Among 12 crystals of four elements, I look for one whose formation energy is −0.59 eV/atom within 0.10 eV/atom. Each candidate gets its own r2SCAN calculation in VASP.

The table gives the mean nearest-neighbour distance of each candidate, taken from earlier calculations.

```
candidate    structure  mean nearest-neighbour distance (Å)
Sr3HfSn2O9        Cmmm                               2.1992
GaIn4Sb4P           Cm                               2.6599
LaYSc2O6           R32                               2.1249
Zr4Ta2CN5         P3m1                               2.2744
Lu3InPt3Sn2       Amm2                               2.8384
Al3In2As4P        Imm2                               2.4772
Cu2HgSiTe4        Aem2                               2.5950
Hf2TiSiO8        I-4m2                               1.7777
NbAlCoPt          Pmmm                               2.6366
CdPb2Te2Se      I4/mmm                               2.8665
BaZnAsF         P4/nmm                               2.6066
Ac4LiHgGe2        R-3m                               3.3692
```

In earlier results for crystals of four elements, the formation energy was mostly higher when the mean nearest-neighbour distance was larger. This guides the search.

My first run is for LaYSc2O6, and the result is −3.83 eV/atom. Below the target. A crystal with a larger mean nearest-neighbour distance comes next, Ac4LiHgGe2 with 3.3692 Å, giving −0.48 eV/atom. Above the target. A crystal with a smaller mean nearest-neighbour distance comes next, CdPb2Te2Se with 2.8665 Å, giving −0.49 eV/atom. This is the crystal I was looking for, so the search ends here.